Finding a crystal with a given volume per atom among crystals of space group R3m

In this example we search 12 crystals of space group R3m for a volume per atom of 10.847 Å³, allowing 0.700 Å³, and we calculate the volume per atom of one candidate at a time with PBEsol in VASP. The table below lists the mean atomic mass of every candidate, which is known in advance.

| candidate | mean atomic mass (u) |
|---|---|
| HfSiC2 | 57.6 |
| Y3AsSe3 | 82.7 |
| CdCuSe2 | 83.5 |
| MgZn3Se2S2 | 55.3 |
| BaSr2TiCrO8 | 41.6 |
| TiCrC | 37.3 |
| Mg4Zn3CdTe8 | 89.2 |
| InAgBr2 | 95.6 |
| NiAgPBr | 69.4 |
| Al2In5Sb2As5 | 89.0 |
| Al2Ga2InSb5 | 91.7 |
| Tl3SbS3 | 118.7 |

For crystals of space group R3m, earlier results suggest that the mean atomic mass and the volume per atom tend to rise together: a higher mean atomic mass mostly comes with a larger volume per atom. This helps us choose among the candidates.

Our first choice is Al2Ga2InSb5, for which we obtain 30.070 Å³.

This is too high, so a crystal with a lower mean atomic mass is chosen next: TiCrC, with a mean atomic mass of 37.3 u. It gives 11.048 Å³.

With 11.048 Å³, TiCrC meets the target of 10.847 Å³, after two runs in all.